We searched 12 crystals that contain caesium for a minimum direct gap of 9.9 eV (within 0.2 eV). The minimum direct gap of each candidate was computed in turn with mBJ in VASP 6.6.1. The crystal structures had been relaxed with PBE before these calculations.

The table below gives the mean atomic mass of each candidate, which is known beforehand.

| candidate | mean atomic mass (u) |
|---|---|
| CsAgO (I4/mmm) | 85.59 |
| Cs4PbI6 (R-3c) | 136.39 |
| CsCuF2 (R-3m) | 58.61 |
| CsKF2 (R-3m) | 52.50 |
| CsInTeSe (Fmmm) | 113.58 |
| CsNaF2 (R-3m) | 48.47 |
| CsPbF3 (I4/mcm) | 79.42 |
| CsAlH4 (Cmc2_1) | 27.32 |
| CsAuF2 (R-3m) | 91.97 |
| CsHf2AlS5O (Amm2) | 69.32 |
| CsPbI3 (Pnma) | 144.16 |
| CsRbMg2F6 (P-6m2) | 38.10 |

For crystals that contain caesium, earlier results indicate that the minimum direct gap is mostly smaller where the mean atomic mass is higher. We rely on this when choosing candidates.

For CsPbF3, the first candidate, we obtain 4.4 eV.

Since the value is too low, the next candidate should have a lower mean atomic mass. We chose CsRbMg2F6, with 38.10 u, and found 10.0 eV.

This meets the target of 9.9 eV within the tolerance, so the search ends with this crystal.